## Tuning the share of Ca replaced by Mg to reach a chosen mean nearest-neighbour distance for CaF2 (fluorite)

The exercise asked at which share of Ca replaced by Mg the mean nearest-neighbour distance of CaF2 (fluorite) reached 2.1385 Å, within 0.0080 Å. Calculations with LDA in SIESTA 5.4.2 were used to answer it. Only 0, 25, 50, 75 and 100 % were open to calculation, so the answer had to be chosen from among these values.

At 50 %, the first calculation gave 2.1861 Å. The value was too high. Since one run could not tell us the direction, we tried 75 % next and obtained 2.1534 Å. The result had moved towards the target without reaching it, so 100 % was tried next, with 2.1137 Å as the result. The settings 75 % and 100 % were neighbours, and the target of 2.1385 Å lay between their results. Neither result fell within the tolerance, so the search ended without a match. The closer of the two was 75 %, with 2.1534 Å. A straight line between the two results reached the target at about 84 %.

The following table summarises the runs in the order in which they were done.

```
share replaced (%)  mean nearest-neighbour distance (Å)
50                                               2.1861
75                                               2.1534
100                                              2.1137
```